### Tuning the minimum direct gap of Al2InP3 (P3m1) by pressure

Calculations with PBE in SIESTA are used to find the pressure at which the minimum direct gap of Al2InP3 (P3m1) comes to 2.12 eV, to within 0.02 eV. Calculations are available only at 0, 2, 4, 6 and 8 GPa.

Initially, a run is made at 0 GPa. It returns 1.89 eV. A value that is too low at the very edge of the range leaves only one direction open. Accordingly, 4 GPa is tried next, with a result of 2.12 eV. This satisfies the tolerance. The search therefore ends, having required two runs in total.